# Screening films with (100) faces for one particular net spin moment per atom

The task is to find, among 15 films with (100) faces, one with a net spin moment per atom of 0.21 μB, give or take 0.05 μB. Each candidate is calculated in turn with PBE in SIESTA 5.4.2.

Previous work has computed the density of states near the Fermi level for each candidate. The table collects these values.

| candidate | crystal structure | film | DOS within 0.2 eV of the Fermi level (states/eV per atom) |
|---|---|---|---|
| KMnP(100) | P4/nmm | 7.6 Å | 0.683 |
| SrCoNiAs2(100) | I-4m2 | 4.0 Å | 0.638 |
| BaCoCuAs2(100) | I-4m2 | 4.1 Å | 0.680 |
| CrMoO4(100) | Cmmm | 6.5 Å | 0.546 |
| TiTa2VSi4(100) | – | 7 Å, V at the surface | 0.808 |
| Mn3Fe3Ge8Sn4(100) | – | 9 Å, Sn at the surface | 0.789 |
| VWO4(100) | Cmmm | 6.6 Å | 0.280 |
| Mn3Fe3Ge8Pb4(100) | – | 9 Å, Pb at the surface | 0.750 |
| Fe2CoNi3(100) | C2 | 8.1 Å | 1.015 |
| FeNiPt(100) | Imm2 | 5.4 Å | 1.096 |
| TiVO4(100) | Pmn2_1 | 8.7 Å | 0.245 |
| MnGaNi2(100) | I4/mmm | 7.6 Å | 0.703 |
| Ni2Rh3(100) | C2/m | 7.5 Å | 1.817 |
| IrSnO4(100) | Cmmm | 6.6 Å | 0.469 |
| Ni4Pt3(100) | C2/m | 10.7 Å | 1.677 |

Past calculations on films with (100) faces point to a trend. A higher density of states near the Fermi level mostly comes with a larger net spin moment per atom. This guides the choice of candidates.

The search opens with Ni2Rh3(100). Its net spin moment per atom is 0.50 μB. That is too high, so the next candidate should have a lower density of states near the Fermi level. The choice is Ni4Pt3(100), whose density of states near the Fermi level is 1.677 states/eV per atom. It gives 0.58 μB. The result for Ni4Pt3(100) moved away from the target, against the rule of thumb. So the density of states near the Fermi level is not all that counts. The search goes on. Since the result is above the target, we turn to a crystal with a lower density of states near the Fermi level, namely FeNiPt(100) (1.096 states/eV per atom). It gives 1.42 μB. With FeNiPt(100), the value went the wrong way. The density of states near the Fermi level clearly does not tell the whole story. We continue. To lower the result, a candidate with a lower density of states near the Fermi level is selected, namely TiVO4(100) (0.245 states/eV per atom). It yields 0.16 μB. It lies within the tolerance, so this is the crystal that was sought. The search took four runs.